Locating a specified electron affinity among films with (0001) faces that contain nitrogen

One candidate at a time, HSE06 calculations in VASP give the electron affinity of 9 films with (0001) faces that contain nitrogen, until one reaches 1.740 eV within 0.100 eV. Before these calculations, all structures had been relaxed with PBEsol. Earlier calculations give the band gap of each candidate, listed below.

```
candidate         crystal structure                    film  band gap (eV)
Ge15P2N18(0001)                   –   8 Å, P at the surface           2.15
Ba3GaN3(0001)                     –  8 Å, Ga at the surface           1.38
Ba9Al2GaN9(0001)                  –  8 Å, Al at the surface           1.41
Ba9GaIn2N9(0001)                  –  8 Å, In at the surface           1.42
Ba9Sc2GaN9(0001)                  –  8 Å, Sc at the surface           1.12
Ge3N4(0001)                       –   8 Å, N at the surface           1.97
Ge15Sb2N18(0001)                  –  8 Å, Sb at the surface           1.34
Ge15As2N18(0001)                  –  8 Å, As at the surface           2.05
Sn3N4(0001)                  P6_3/m                   3.4 Å           2.29
```

The choice of candidate follows a trend from earlier results for films with (0001) faces that contain nitrogen: where the band gap is larger, the electron affinity is mostly larger as well. The search starts with Ge15Sb2N18(0001), which gives 4.309 eV. Too high. The next candidate, Ba9Sc2GaN9(0001), has a smaller band gap of 1.12 eV and gives 1.747 eV. This crystal meets the target of 1.740 eV, found after two runs.